In this example we have 13 films with (11-20) faces and want to find one whose surface energy is 0.496 J/m², within 0.040 J/m². The surface energy is calculated for one candidate at a time, using PET-MAD-S 1.6 in UPET 0.3.1.

For each candidate we also know the mean nearest-neighbour distance from previous calculations. These values are collected in the following table.

```
candidate	crystal structure	film	mean nearest-neighbour distance (Å)
ZnGeO3(11-20)	R-3	10.0 Å	1.8626
Pb5SeS4(11-20)	R-3m	8.6 Å	2.7460
AlGaPN(11-20)	P3m1	3.5 Å	1.9128
MgGeN2(11-20)	P3m1	6.4 Å	1.8430
GaInP2(11-20)	P3m1	10.0 Å	2.3895
InAuSb2(11-20)	R3m	9.0 Å	2.6893
In5SbAsP3(11-20)	R3m	4.3 Å	2.5488
LaAlO3(11-20)	R-3c	5.4 Å	1.9404
InCuSe2(11-20)	P3m1	6.1 Å	2.4426
Zn5SeS4(11-20)	R3m	7.8 Å	2.2870
ZrNbC2(11-20)	R-3m	4.9 Å	2.2017
Mg2Zn3S5(11-20)	R3m	5.8 Å	2.3077
ZrSiC2(11-20)	R3m	8.2 Å	1.9315
```

A helpful pattern comes from earlier results for films with (11-20) faces: when the mean nearest-neighbour distance is larger, the surface energy is mostly lower. We use this to decide where to look. For LaAlO3(11-20), the first candidate, the result is 1.447 J/m². The result is too high. Following our rule, we turn to Zn5SeS4(11-20), which has a larger mean nearest-neighbour distance of 2.2870 Å, and obtain 0.500 J/m². So this is the crystal we were looking for, with a result close enough to 0.496 J/m². The search took two runs.